The mean nearest-neighbour distance of C (R-3m) as a function of biaxial strain in the (0001) plane, with a search for a target value

The question is which biaxial strain in the (0001) plane brings the mean nearest-neighbour distance of C (R-3m) to 1.411 Å within 0.002 Å. I calculate this with GFN1-xTB in tblite 0.8.0. Runs were possible only at -1.6, -0.8, 0, +0.8 and +1.6 %, so the answer is limited to these settings.

I start at 0 %, which gives 1.419 Å.

The last result was too high. Since stretching a crystal usually moves its atoms apart, the target lies toward −0.8 %, and that run gave 1.407 Å.

The closest result I obtained is 1.407 Å, for −0.8 %. It is not within the tolerance of the target. The neighbouring settings −0.8 % and 0 % bracket 1.411 Å, and a straight line between their results crosses it at about −0.53 %.